Setting the gap between filled and empty levels of AlAgS2 (P3m1) by adjustment of the share of S replaced by Se

To find the share of S replaced by Se that brings the gap between filled and empty levels of AlAgS2 (P3m1) to 2.23 eV within 0.03 eV, a series of SCAN+rVV10 calculations was run in VASP. Calculations are, however, available only at 0, 5.56, 12.5 and 25 %, so the answer must be drawn from these settings alone.

We begin at 12.5 %, which gives 2.05 eV. This is too low, and a single run does not show in which direction to proceed, so a second run is made at 25 %. It gives 1.71 eV. A linear estimate from the last two points places the target near 5.9 %, so the next run is at 5.56 %, the closest setting available. It gives 2.23 eV. With the target met to within the tolerance, nothing further is required.